This search covers 13 crystals that contain zirconium. The goal is a transverse speed of sound of 2.22 km/s within 0.07 km/s, and we calculate candidates one at a time using PET-OMAD-S in UPET 0.3.1. The table below lists the mean atomic mass of each candidate, which is already known.

```
candidate   structure  mean atomic mass (u)
ZrNbN2          P-3m1                 53.04
Zr2Hf2TiN5       I4mm                 65.73
ZrHf3Ga2         Fmm2                127.69
Zr3Hf3WN7        I4mm                 77.93
Zr4CN3          Pm-3m                 52.37
Zr2Ti2NbN5       Immm                 44.11
Zr2Nb4C3         C2/m                 65.57
Zr2HfN3          Cmcm                 67.16
ZrHfTiN3        P-3m1                 59.93
Zr6C5            C2/m                 55.22
ZrVC2          P4/mmm                 41.55
ZrHf4C5          R-3m                 86.52
ZrTi2Mo2N5       C2/m                 44.89
```

For crystals that contain zirconium, earlier calculations suggest that the mean atomic mass and the transverse speed of sound tend to move in opposite directions: a higher mean atomic mass mostly means a lower transverse speed of sound. That guides which candidate to try. The search begins with Zr6C5. Its transverse speed of sound is 4.41 km/s. The value lies above the target, and ZrHf4C5, whose mean atomic mass of 86.52 u is higher, is tried next. The result is 3.67 km/s. The result is too high, so the next mean atomic mass should be higher. ZrHf3Ga2 has 127.69 u. It gives 2.26 km/s. That matches the target of 2.22 km/s, and the search ends after three runs.